Which of 10 crystals of four elements has a maximum zone-centre phonon frequency without LO shift of 570.25 cm⁻¹, within 20.00 cm⁻¹? The maximum zone-centre phonon frequency without LO shift is calculated for one candidate at a time with PBEsol in SIESTA.

Candidates and their volume per atom, from prior calculations:

```
candidate    structure  volume per atom (Å³)
Mg2TaAlO6        Fm-3m                 10.90
ZnPdPb2O6           R3                 12.60
Ba4NaSb3O       I4/mcm                 34.03
CaZn2BiSb         Pmmm                 28.51
SrCaNCl            R3m                 20.45
GaIn2As2N         P3m1                 22.27
TaAlSn2O6       P4/mmm                 12.00
Al3CuAs2Te2      P-4m2                 25.31
CsTiCuN2         P-4m2                 17.23
NiCu2PbS4          I-4                 19.37
```

Trend from earlier results, limited to crystals of four elements: larger volume per atom, mostly lower maximum zone-centre phonon frequency without LO shift. Candidates are picked accordingly. Run 1 is SrCaNCl. Its maximum zone-centre phonon frequency without LO shift is 416.77 cm⁻¹. Too low. The next choice is CsTiCuN2, whose volume per atom is smaller at 17.23 Å³. It yields 535.09 cm⁻¹. To bring the value up, ZnPdPb2O6 is taken next, with a smaller volume per atom of 12.60 Å³. It gives 556.67 cm⁻¹. It matches the target of 570.25 cm⁻¹. Search complete after three runs.